At which pressure does the density of InTe (rock salt) come to 6.98 g/cm³, within 0.01 g/cm³? This is answered by r2SCAN calculations carried out in GPAW 26.7.0. Only 0, 0.5, 1 and 2 GPa are supported as settings for new runs.

The first run, at 1 GPa, gives 6.85 g/cm³. It is known that pressure raises the density. With the current value too low, 2 GPa was therefore chosen next, and 6.98 g/cm³ was obtained. Since the target is reached within the tolerance, the search is complete.